This section determines the pressure that brings the band gap of MoTe4Br (P-1) to 0.559 eV, to within 0.020 eV, using LDA (VWN) as implemented in FLEUR. The crystal structures were relaxed beforehand with a different method, r2SCAN+D3(BJ). Calculations are available only at the settings 0, 1, 2 and 4 GPa.

At 1 GPa, the first calculation yields 0.717 eV. Since the result is too high and its dependence on the setting is not yet known, a second calculation is made at 4 GPa, giving 0.502 eV. Since the results at 1 GPa and 4 GPa fall on opposite sides of the target, a run at 2 GPa, which lies between them, comes next. It yields 0.626 eV. Between the neighbouring settings 2 GPa and 4 GPa, the result passes the target of 0.559 eV, but neither setting gives a value within the tolerance. The closest result, 0.502 eV, belongs to 4 GPa. A linear estimate between the two puts the target at about 3.1 GPa.